Among crystals of space group Pmc2_1, a crystal with the wanted band gap

The band gap of 8 crystals of space group Pmc2_1 is calculated one by one with AM05 in SIESTA 5.4.2 until one comes within 0.1 eV of 4.0 eV.

For each candidate, the mean nearest-neighbour distance is already known from earlier calculations and is given below.

| candidate | mean nearest-neighbour distance (Å) |
|---|---|
| AlNi2As | 2.351 |
| ZnGeN2 | 1.913 |
| MgZnO2 | 1.977 |
| TaInSeS | 2.600 |
| CoCuSiGe | 2.306 |
| AlBN2 | 1.662 |
| LiHS | 1.760 |
| TaNbO5 | 1.856 |

Since earlier results for crystals of space group Pmc2_1 show that those with a larger mean nearest-neighbour distance mostly have a smaller band gap, the mean nearest-neighbour distance of each candidate offered a guide to where its band gap would lie.

Starting with MgZnO2, the calculation gives 2.1 eV.

With the value too low, a candidate with a smaller mean nearest-neighbour distance follows. LiHS, whose mean nearest-neighbour distance is 1.760 Å, gives 3.4 eV.

This is below the target, and AlBN2 is chosen next for its smaller mean nearest-neighbour distance of 1.662 Å. It yields 4.0 eV.

The crystal therefore meets the condition, and no further candidates need to be checked.